Among 13 crystals that contain silicon, we looked for one with a formation energy of -1.787 eV/atom, allowing 0.100 eV/atom, and evaluated the candidates one by one with PBE+U in VASP.

The table below lists the volume per atom of each candidate, as known from earlier calculations.

```
candidate     structure  volume per atom (Å³)
GdW2SiB            Cmcm                  17.2
GdFe2SiC           Cmcm                  13.4
Mn2SiO5          Cmc2_1                  10.8
GdTbPt2Si4         Immm                  18.3
EuSi2Sn2         P4_2mc                  27.8
MnCu2SiO4            Pc                  12.8
Gd2Co2NiSi5        C2/c                  15.2
Na2Ni2Si2O7        Ama2                  12.8
La2Cr2SiO9         C2/m                  12.3
Mn4SiO7            P6_3                  11.8
SrEu3Si2Ge6          C2                  25.2
Ba2NiSi2O7     P2_12_12                  15.6
Eu3Pd4Si2Ge2       Immm                  21.5
```

For crystals that contain silicon, earlier results show a higher formation energy mostly where the volume per atom is larger, so this trend guides the search. We started with EuSi2Sn2, which gives 0.000 eV/atom. The value is above the target, and the next candidate therefore has a smaller volume per atom. For GdTbPt2Si4, with 18.3 Å³, the result is -0.964 eV/atom. This is too high, so we turned to a crystal with a smaller volume per atom: GdFe2SiC, whose volume per atom is 13.4 Å³, gives -0.478 eV/atom. The outcome for GdFe2SiC runs against the rule of thumb, showing that the volume per atom does not account for everything. The search continued. Since the result is too high, we chose Mn4SiO7, whose volume per atom is smaller at 11.8 Å³, and obtained -2.323 eV/atom. A straight line through the last two results puts the target at a volume per atom of about 12.3 Å³. Of the remaining candidates, La2Cr2SiO9 (12.3 Å³) comes nearest, and it gives -3.023 eV/atom. With La2Cr2SiO9 the value moved the wrong way, so the volume per atom is not the only factor at work, and we carried on with the remaining candidates. Since the result is too low, we chose MnCu2SiO4, whose volume per atom is larger at 12.8 Å³, and obtained -1.847 eV/atom. The result falls within the tolerance, so this is the crystal the search was looking for.